Among 11 crystals of space group Pm, we look for one whose Debye temperature is 350.23 K, allowing 8.00 K. Each candidate's Debye temperature is calculated in turn using PET-OMat-S in UPET 0.3.1. For reference, the table lists the mean nearest-neighbour distance of each candidate, taken from earlier calculations.

```
candidate      mean nearest-neighbour distance (Å)
HfV2WSi4                                     2.490
HfCo2NiSi4                                   2.353
Ni6PtIrSi8                                   2.316
PdPt3Si2Ge2                                  2.474
Ni3Cu2AuSn2                                  2.598
ZrNiPt2Ge4                                   2.513
HfW2MoN4                                     2.196
CoNi2PtGe4                                   2.384
CoPd3Si4                                     2.376
Ni2PtIrSi2Ge2                                2.372
Hf3PtSi4                                     2.559
```

Earlier results for crystals of space group Pm show that those with a larger mean nearest-neighbour distance mostly have a lower Debye temperature, and we use this to guide the choice of the next candidate.

1. We start with PdPt3Si2Ge2 and obtain a Debye temperature of 281.78 K.
2. That is too low, so the next candidate should have a smaller mean nearest-neighbour distance: CoNi2PtGe4, with 2.384 Å, which gives 317.49 K.
3. The linear estimate from the last two results is a mean nearest-neighbour distance of roughly 2.301 Å. Among those left, Ni6PtIrSi8, at 2.316 Å, is nearest, and its calculation gives 427.65 K.
4. Taking the last two results as points on a straight line places the target at a mean nearest-neighbour distance near 2.364 Å. With 2.372 Å, Ni2PtIrSi2Ge2 is the nearest remaining candidate. It gives 353.04 K.

This crystal satisfies the target of 350.23 K, which ends the search.